Finding the share of Ba replaced by Sr that gives BaSiN2 (Cmce) the right density

Calculations with PET-MAD-S 1.6 in UPET 0.3.1 are used to track down the share of Ba replaced by Sr at which the density of BaSiN2 (Cmce) comes to 4.8 g/cm³, allowing a margin of 0.1 g/cm³. Because runs can only be performed at 0, 25, 50, 75 and 100 %, the question comes down to choosing among these settings.

The first run, at 100 %, gives 4.3 g/cm³. Since the opening run was already at an extreme setting and fell short, the search could only move in one direction from there. It turned next to 75 %, which yields 4.6 g/cm³. A linear estimate from the last two runs points to roughly 58 %, so the next run uses the nearest available setting, 50 %, and yields 4.8 g/cm³. That is within the tolerance, so the search ends there, after three runs.